Searching crystals that contain aluminium for a given formation energy

Which of these 12 crystals that contain aluminium reaches a formation energy of -1.4371 eV/atom, within 0.0600 eV/atom? We find out by running PBE in CP2K on one candidate after another.

Here is the volume per atom for each candidate, taken from earlier calculations.

| candidate | structure | volume per atom (Å³) |
|---|---|---|
| ScAlO3 | R3c | 10.0 |
| ScAl2 | cubic Laves | 18.1 |
| AlInSbAs | R3m | 29.9 |
| AlCuAgPt | Pmmm | 14.9 |
| Al7Sn | P4/mmm | 18.1 |
| Nb6AlIn | Pm-3 | 18.2 |
| Ta4Al11Pt | C222 | 15.9 |
| AlGa3In2Sb6 | Pmm2 | 32.5 |
| Ti4AlSi4Ge3 | C2 | 15.2 |
| AlNiPtAs | Pmn2_1 | 15.3 |
| Al3Sb2P | I4/mmm | 21.7 |
| Al3Cu | P6_3/mmc | 15.2 |

Among crystals that contain aluminium, a larger volume per atom mostly goes with a higher formation energy, according to earlier results. That helps us pick the next candidate. We begin with Al3Cu, which gives 0.0066 eV/atom. The value is too high. Going to a smaller volume per atom, the next candidate is ScAlO3 at 10.0 Å³, giving -3.2219 eV/atom. Going by a straight line through the last two points, a volume per atom of about 12.9 Å³ should hit the target. The nearest candidate left is AlCuAgPt (14.9 Å³), giving -0.3475 eV/atom. Let's close this search. Our rule and the runs so far tell us the right crystal should sit between 10.0 Å³ and 14.9 Å³ in volume per atom. There is no remaining candidate in that interval. Of everything we computed, AlCuAgPt came closest, with -0.3475 eV/atom.